### Finding the strain along [001] under uniaxial stress that gives CaIn2Si2 (P4mm) a chosen mean nearest-neighbour distance

The question is which strain along [001] under uniaxial stress brings the mean nearest-neighbour distance of CaIn2Si2 (P4mm) to 2.785 Å, within 0.001 Å. Calculations with PBEsol in VASP answer it. The available settings are 0, +0.5, +1 and +1.5 %. No others can be run.

Starting at 0 % yields 2.777 Å.

So far the result is too low. Since stretching a crystal usually moves its atoms apart, the next setting is +1 %. It gave 2.785 Å. This is within the tolerance. The search ends.